It was to be determined at which biaxial strain in the (100) plane the phonon-limited electron mobility at 300 K of Sc2TeS2 (Immm) comes to 42.1 cm²/(V s) within 1.0 cm²/(V s). Calculations were performed with VASP at the r2SCAN level. Mobilities combine HSE06 bands (VASP) with GGA electron–phonon couplings (Quantum ESPRESSO). Only the settings 0, +1.5, +3 and +4.5 % can be used for the runs.

At +1.5 %, a value of 49.9 cm²/(V s) was obtained in the first run.

With the value above the target and only one run available, a second point was required. At +3 %, 42.5 cm²/(V s) was obtained.

The tolerance is met, and the search is concluded with two runs in total.